RuP2 (Pnnm): locating a target density as a function of pressure

This search addresses the pressure at which RuP2 (Pnnm) attains a density of 6.396 g/cm³ (tolerance 0.020 g/cm³), using SIESTA at the PBEsol level. The search was confined to the discrete settings 0, 4, 8 and 12 GPa.

An initial run at 0 GPa yields 6.267 g/cm³.

The current value was too low. Given that pressure raises the density, a run at 8 GPa was carried out, and 6.499 g/cm³ was found.

The target is estimated at roughly 4.4 GPa by a straight line through the last two points. The calculation is performed at the nearest available setting, 4 GPa, giving 6.387 g/cm³.

The search is concluded at 4 GPa, where 6.387 g/cm³ meets the target. Three runs were performed in total.

The following table gives all runs described above, in the sequence in which they were carried out.

```
pressure (GPa)  density (g/cm³)
0                         6.267
8                         6.499
4                         6.387
```